Biaxial strain in its plane needed for the target film height of BiSbTe3 (single layer)

Using PBEsol in VASP 6.6.1, we search for the biaxial strain in its plane at which the film height of BiSbTe3 (single layer) equals 7.35 Å within 0.01 Å. Calculations can be run at -0.75, 0, +0.75 and +1.5 % and at no other settings.

Run 1 at 0 % gives 7.47 Å. This is too high, and one run does not show which way to go, so a second run follows at -0.75 %. It gives 7.53 Å. The last two runs, joined by a straight line, point to about +1.50 %. The nearest setting available is +1.5 %, which gives 7.35 Å. This is close enough to the target, and the search ends after three runs.